Runs with r2SCAN in VASP are used to find the strain along [001] under uniaxial stress at which Sr2PdO3 (Immm) reaches a maximum zone-centre phonon frequency without LO shift of 624.51 cm⁻¹. A deviation of up to 1.00 cm⁻¹ is accepted. Runs are possible only at -1, 0, +1 and +2 %.

The search begins with a run at 0 %, which gives 627.65 cm⁻¹. The value is too high. With one point the direction is unclear. At +2 %, the second run gives 638.32 cm⁻¹. A straight line through the last two runs reaches the target at about -0.6 %. The nearest available setting is -1 %. It gives 622.17 cm⁻¹. The search ends without a match. Settings -1 % and 0 % are neighbours, and 624.51 cm⁻¹ falls between their results. Neither lies within the tolerance. Closest is -1 %, which gives 622.17 cm⁻¹. Interpolating between the two results gives about -0.6 %.